This section seeks the biaxial strain in the (001) plane that brings the volume per atom of Mg5ZnO6 (C2/m) to 9.577 Å³ within 0.020 Å³, using a series of rigid-ion Morse calculations in LAMMPS. The set of settings at which calculations were possible is limited to -1, 0, +1 and +2 %.

The search begins at -1 %, where the value obtained is 9.325 Å³. The search has so far produced a value that is too low. As stretching a crystal usually gives it more volume, the next run is made at +1 %, which returns 9.574 Å³. The calculation at +1 %, giving 9.574 Å³, meets the target, and no further runs are required.